Using PBEsol in VASP, I searched for the biaxial strain in the (001) plane at which the calculated maximum zone-centre phonon frequency without LO shift of Al4SbAs2P (Pm) equals 407 cm⁻¹ to within 1 cm⁻¹. Calculations can be carried out only at the following settings: -3, -2, -1 and 0 %.

My first run used 0 % and gave a value of 402 cm⁻¹.

My first run, at an end of the range of settings, fell short of the target. With every remaining setting on one side of it, I continued with −1 % and obtained 406 cm⁻¹.

With this value inside the tolerance, I stopped the search after two runs in total.